Finding the right biaxial strain in its plane for a chosen minimum direct gap in MoO3 (single layer)

At which biaxial strain in its plane does the minimum direct gap of MoO3 (single layer) reach 2.65 eV, give or take 0.02 eV? Calculations with PBEsol in Quantum ESPRESSO 7.5 can answer that. Runs are possible at 0, +0.75, +1.5 and +2.25 %, and at no other settings.

The first run, at 0 %, gives 2.54 eV.

The opening run sat at one end of the range of settings, and its value was too low. With only one direction left to explore, we move to +0.75 %, which produces 2.66 eV.

This is close enough to the target of 2.65 eV, and the search stops.